Target: an effective electron mass of 0.32 mₑ, within 0.02 mₑ. Candidates: 11 crystals of three elements. Method: RPBE in SIESTA, one candidate per run. The crystal structures had been relaxed with PBE before these calculations. Values of band gap for each candidate, from earlier calculations, are listed below.

```
candidate  structure  band gap (eV)
ZnBe5O6           Cm          4.212
Sc5InN6         C2/m          0.568
AlIn3O6           R3          1.625
Na2In2S3        C2/m          1.543
MgZn4Te5         R3m          1.501
ScGaO3          C2/m          3.447
MgZn6O7           Cm          1.249
Al4GaAs5        Imm2          1.623
ScAlO3          C2/m          4.053
GaTlSe2       I4/mcm          0.651
ScInO3          C2/m          2.812
```

The selection uses a trend from earlier results for crystals of three elements: where the band gap is larger, the effective electron mass is mostly larger.

The first candidate is GaTlSe2. Its effective electron mass comes out as 0.35 mₑ. Since the value is above the target, Sc5InN6 is chosen next for its smaller band gap of 0.568 eV. It yields 0.33 mₑ. This crystal is the one sought, and the search ends.